Problem: at which strain along [100] under uniaxial stress does the band gap of BiSbTe2Se (Cm) reach 0.391 eV, within 0.007 eV? Calculations with r2SCAN+D3(BJ) in GPAW answer this. The setting must be one of -2.4, -1.6, -0.8 and 0 %, as no other runs are possible.

To begin, 0 % is tried, giving 0.440 eV.

Result of the first run: too high, at an extreme setting. That leaves the settings on one side only. Next: -0.8 %, which gives 0.392 eV. Here the result meets the target of 0.391 eV within the tolerance, and the search is finished.